Here is the question. At which biaxial strain in the (110) plane does the in-plane stress of Ti3Cu (Cu3Au type) reach -1.23 GPa, within 0.10 GPa? We answer it with SevenNet-0 calculations in SevenNet 0.13.0. The catch is that runs exist for -1, -0.5, +0.5 and +1 % and for nothing in between.

The search begins at +1 %, which gives 1.24 GPa. The value came out too high. What we know is that more stretching needs more tensile stress. So -0.5 % is the sensible next step. It gives -0.61 GPa. From a straight line through the last two runs, the target sits at roughly -1.00 %. Running at -1 %, the closest option, gives -1.21 GPa. That result falls inside the tolerance. The search ends here, with three runs in total.